# Finding the thickness of a film with (100) faces at which HfO2 (P4_2/nmc) has the required minimum direct gap

The aim is to find the thickness of a film with (100) faces at which the minimum direct gap of HfO2 (P4_2/nmc) comes to 3.719 eV, within 0.040 eV, using PBEsol calculations in VASP. The accessible settings are limited to 5.3, 8.9, 12.4 and 16 Å, and no intermediate values can be run.

The search starts at 8.9 Å, which gives 3.322 eV. To find the direction, a second run is made at 12.4 Å, because the first value is too low. The result is 3.624 eV. The last step went the right way but not far enough, so the next run is at 16 Å, further on. It gives 3.721 eV. Here the result falls within the tolerance, which concludes the search.